Using PBE in GPAW, we looked for the pressure at which the band gap of Sr2HfSnO6 (P4/mmm) equals 2.696 eV to within 0.020 eV. Because runs can only be done at 0, 1.5, 3 and 4.5 GPa, the question has to be settled at one of these settings.

At 0 GPa, the first calculation yields 2.476 eV. Since the extreme setting we began with gave a value that was too low, the search could only proceed in one direction. Running 1.5 GPa next gave 2.587 eV. Fitting a straight line through the two most recent results gives about 3.0 GPa, and the nearest setting, 3 GPa, yields 2.694 eV. That is close enough to the target of 2.696 eV, and no further runs are needed.